Progress on finding a wanted volume per atom among crystals of space group Cc

We search 13 crystals of space group Cc for one with a volume per atom of 17.5 Å³, within 0.8 Å³, and calculate the volume per atom with PBEsol in VASP 6.6.1 for one candidate at a time. The following table gives the known mean atomic mass for each candidate.

```
candidate  mean atomic mass (u)
Al2Te3                       87
Li2SnTe3                     86
LiAgCO3                      29
Cd4SnS6                      69
ZnP2O6                       25
Li2CS2O                      18
Ag2SiTe3                    104
InCuTeS                      85
Cu2SiS3                      42
Ca2MgTe3                     81
Cd4SiS6                      61
Cd4GeS6                      65
MgZn3O4                      36
```

The search relies on earlier results for crystals of space group Cc, in which a higher mean atomic mass mostly comes with a larger volume per atom.

First we calculate MgZn3O4 and obtain 11.9 Å³. To bring the value up, we take Cd4SiS6, a crystal with a higher mean atomic mass of 61 u. The result is 22.7 Å³. By linear estimate from the last two results, the target lies near a mean atomic mass of 49 u. The closest remaining candidate, Cu2SiS3 at 42 u, gives 17.1 Å³. With this result the crystal matches 17.5 Å³, and the search stops after three runs.